**AlCo (R-3m): net spin moment per atom as a function of thickness of a film with (10-10) faces**

This entry seeks the thickness of a film with (10-10) faces at which AlCo (R-3m) has a net spin moment per atom of 0.421 μB. A deviation of 0.006 μB is accepted. The runs use PBEsol in VASP. Only the settings 3.9, 4.6, 5.4 and 6.2 Å are available for runs.

At 4.6 Å the result is 0.392 μB. This falls short of the target. A second setting is tried to see the trend. At 3.9 Å the result is 0.419 μB. This lies within the tolerance, and the search ends.